Which of 10 films that contain sulfur reaches an electron affinity of 1.48 eV, within 0.03 eV? Candidates are calculated one after another with PBEsol in Quantum ESPRESSO. Earlier calculations give the mean nearest-neighbour distance for each candidate:

```
candidate          crystal structure                    film  mean nearest-neighbour distance (Å)
ZnIn4P4S(11-20)                  R3m                   8.2 Å                                2.445
Zn3Hg2SeS4(11-20)                R3m                   5.9 Å                                2.322
Pb5Se4S(110)                  I4/mmm                   9.1 Å                                2.948
CsKS(110)               half-Heusler                  13.7 Å                                3.243
GaBSO2(010)                     Ima2                  18.0 Å                                1.660
CdS(11-20)                  wurtzite                   4.1 Å                                2.446
Sn5Se4S(11-20)                  R-3m                   8.4 Å                                2.726
Ag8SO3(111)                        –  11 Å, S at the surface                                2.082
ScBS3(100)                     I-4m2                   3.4 Å                                2.013
MgCd2S3(11-20)                  P3m1                   6.1 Å                                2.434
```

The choice is guided by earlier results for films that contain sulfur: where the mean nearest-neighbour distance is larger, the electron affinity is mostly smaller.

Starting with CdS(11-20), the calculated electron affinity is 3.81 eV. The result is above target. Next is Pb5Se4S(110), with a larger mean nearest-neighbour distance of 2.948 Å, giving 3.76 eV. To bring the value down, CsKS(110) (mean nearest-neighbour distance 3.243 Å, so larger) is tried: 1.49 eV. This is close enough to 1.48 eV. The crystal sought has been found after three runs.